We look for a crystal with a maximum zone-centre phonon frequency without LO shift of 151.88 cm⁻¹, give or take 30.00 cm⁻¹, among 10 crystals that contain germanium. Each candidate is calculated in turn with PET-OMat-S in UPET. The table below gives the volume per atom for each candidate, taken from earlier calculations.

| candidate | structure | volume per atom (Å³) |
|---|---|---|
| Ni4SiGe3 | P2_1/m | 13.27 |
| GeSn2C7 | Imm2 | 11.92 |
| V2SiGe3 | Amm2 | 14.38 |
| YNi2Ge2 | I4/mmm | 16.16 |
| Au2Ge2S5 | P-3m1 | 18.66 |
| GeTe | R3m | 28.34 |
| Ge2Sb2Te3Se2 | Cm | 30.79 |
| LaNi2Ge2 | I4/mmm | 17.52 |
| TaNbGeO6 | P4_2nm | 12.78 |
| NiIrGe2 | Pmn2_1 | 15.04 |

In crystals that contain germanium, as earlier results show, the maximum zone-centre phonon frequency without LO shift mostly decreases as the volume per atom becomes larger. This served as our guide in the search.

The first candidate is NiIrGe2, and its maximum zone-centre phonon frequency without LO shift comes out as 272.54 cm⁻¹. To bring the value down, we take LaNi2Ge2, which has a larger volume per atom (17.52 Å³). This gives 233.16 cm⁻¹. Since the value is too high, the next choice is Au2Ge2S5, with a larger volume per atom of 18.66 Å³. Its result is 239.55 cm⁻¹. With Au2Ge2S5 the value went the wrong way, contrary to the rule of thumb. This shows that the volume per atom alone does not decide the result, and the search goes on. To bring the value down, we take GeTe, which has a larger volume per atom (28.34 Å³). This gives 146.88 cm⁻¹. This is the crystal we were looking for, so the search ends here.